## Determination of the strain along [111] under uniaxial stress at which SrGe2PbO6 (Fm-3m) attains a specified density

Calculations with SevenNet-0 in SevenNet 0.13.0 are carried out at several values of the strain along [111] under uniaxial stress until the density of SrGe2PbO6 (Fm-3m) lies within 0.01 g/cm³ of 7.69 g/cm³. Only the settings -1.5, -0.75, 0, +0.75 and +1.5 % may be used for the runs.

At 0 %, the starting point, the result is 7.62 g/cm³. It is known that stretching a crystal usually lowers its density. With the current value too low, the appropriate next setting is therefore -1.5 %, giving 7.69 g/cm³. This falls within the tolerance of the target, so the search ends.